Exercise: at which biaxial strain in the (001) plane does the density of Pt8Si5Ge3 (Pm) reach 12.94 g/cm³, within 0.01 g/cm³? We answer this with PBEsol calculations in GPAW. Consider only -0.5, 0, +0.5 and +1 %, since runs at any other setting are not possible here.

A first calculation at 0 % gives 12.92 g/cm³. With the value too low, the next setting is chosen on the side indicated by the fact that stretching a crystal usually lowers its density. This is -0.5 %, and the result is 12.98 g/cm³. No available setting meets the tolerance. The target 12.94 g/cm³ falls between the results for -0.5 % and 0 %, which are adjacent settings. The closest result is 12.92 g/cm³, at 0 %. A straight line between the two results gives about -0.17 % for the target.